So, for NbP (I4_1md): which pressure brings its minimum optical phonon frequency to 189.57 cm⁻¹, to within 0.70 cm⁻¹? We'll work it out with PBEsol, using VASP. We can only run it at 0, 3, 6 and 12 GPa, so those are the settings to pick from.

The first run, at 0 GPa, gives 187.64 cm⁻¹. Too low on the first try, and that was at the end of the range, so there is nothing further in that direction. We go to 3 GPa, which comes out at 190.94 cm⁻¹. Neither 0 GPa nor 3 GPa gets within the tolerance of the target, even though 189.57 cm⁻¹ falls between their results and there is no setting in between. Of the two, 3 GPa comes closest, at 190.94 cm⁻¹. Drawing a line between them, we'd expect to reach the target near 1.8 GPa.